# Searching crystals of three elements for a chosen Debye temperature

This search goes through 11 crystals of three elements to find one with a Debye temperature of 691.19 K, within 20.00 K. Candidates are calculated one by one with PET-OMAD-S, using UPET.

The mean atomic mass is known for all candidates and is given below.

```
candidate,structure,mean atomic mass (u)
HfTi3N4,Pm-3m,47.3
HfAl3B8,P6/mmm,28.8
YOF,R-3m,41.3
Si5SnN8,I-4,26.5
NbWC,Pmn2_1,96.3
Mg3ZnS4,P-43m,33.3
GaInS3,P6_3/mmc,56.1
SrNiF6,R-3m,32.5
In2CS,R3m,68.4
Al2AsP,F-43m,40.0
ScB3N4,P-43m,16.7
```

Earlier results for crystals of three elements show that those with a higher mean atomic mass mostly have a lower Debye temperature. This rule guides the choice of the next candidate.

We start with ScB3N4, which gives 1019.10 K. To lower the result, we choose a higher mean atomic mass. The candidate HfTi3N4 (47.3 u) gives 678.78 K. The value is within the tolerance. This crystal is therefore the one sought, and the search ends after two runs.